To find a crystal with an elastic constant C11 of 110.8 GPa, within 6.0 GPa, candidates from a set of 9 crystals of space group I-42d are calculated one by one. The calculations use PET-MAD-S 1.6 in UPET 0.3.1. Earlier calculations give the mean nearest-neighbour distance for every candidate, as shown in the following table.

| candidate | mean nearest-neighbour distance (Å) |
|---|---|
| AgBO2 | 1.725 |
| NaSbN2 | 2.108 |
| CuSiP2 | 2.253 |
| GaCuSe2 | 2.417 |
| SiPbAs2 | 2.523 |
| CuBiN2 | 2.075 |
| SiSnAs2 | 2.501 |
| CdSnSb2 | 2.827 |
| Ge2SnN4 | 1.877 |

Within crystals of space group I-42d, previous results show an opposite trend between the two properties: as the mean nearest-neighbour distance increases, the elastic constant C11 mostly decreases. The next candidate is chosen with this in mind.

For the first candidate, GaCuSe2, the calculation gives 86.9 GPa. To bring the result up, the search picks a crystal with a smaller mean nearest-neighbour distance: NaSbN2 (2.108 Å). It gives 146.4 GPa. By a linear estimate from the last two results, the target corresponds to a mean nearest-neighbour distance near 2.293 Å. The closest remaining candidate is CuSiP2 (2.253 Å), which yields 112.9 GPa. This is the crystal that was looked for, found after three runs.